The task is to find, among 11 films that contain aluminium, a crystal whose minimum direct gap is 4.57 eV within 0.10 eV. Each candidate is calculated in turn with r2SCAN+D3(BJ), using the unnamed plane-wave code.

Previous calculations supply the mean nearest-neighbour distance for all candidates. They are collected in the following table.

| candidate | crystal structure | film | mean nearest-neighbour distance (Å) |
|---|---|---|---|
| AlN(11-20) | P6_3/mmc | 6.6 Å | 1.87 |
| Al2GaAsP2(010) | Imm2 | 9.8 Å | 2.35 |
| Al2O3(10-11) | R-3c | 9.9 Å | 1.79 |
| Sc4AlGaN6(010) | C2/m | 9.2 Å | 2.05 |
| ZnAlInO4(11-20) | R3m | 4.9 Å | 1.88 |
| Al2SbP(11-20) | R3m | 18.5 Å | 2.43 |
| ScAlO3(11-20) | R3c | 5.1 Å | 1.88 |
| GaAlN2(100) | P-4m2 | 11.0 Å | 1.87 |
| ScAl2InN4(11-20) | P3m1 | 5.0 Å | 1.91 |
| Al3GaO6(11-20) | R-3 | 9.8 Å | 1.80 |
| Y2ScAlO6(11-20) | P-6m2 | 3.5 Å | 1.95 |

Guide for the search: in earlier results for films that contain aluminium, a larger mean nearest-neighbour distance mostly came with a smaller minimum direct gap.

First comes AlN(11-20), whose minimum direct gap is 2.62 eV.

Too low, so we move to a smaller mean nearest-neighbour distance. For Al2O3(10-11), with 1.79 Å, the result is 4.55 eV.

This crystal is the one sought, and the search ends.